In this exercise we look for the strain along [1-100] under uniaxial stress at which SiGe3O8 (R-3) has a uniaxial stress of −6.6 GPa, within 0.6 GPa. The calculations are done with MACE-MPA-0 in MACE 0.3.16. In this exercise the calculations can be carried out only at the settings -1.6, -0.8, +0.8 and +1.6 %, so the answer must be chosen from among these values.

A first calculation at +1.6 % yields 6.0 GPa. So far the value is too high. Since more stretching needs more tensile stress, the next setting should lie on the side that corrects this, and we therefore try −0.8 %, which gives −3.2 GPa. From a linear estimate through the last two runs, the target should lie near −1.69 %. The closest setting on offer is −1.6 %, which gives −6.4 GPa. The result lies within the tolerance, and the search for −6.6 GPa is complete after three runs.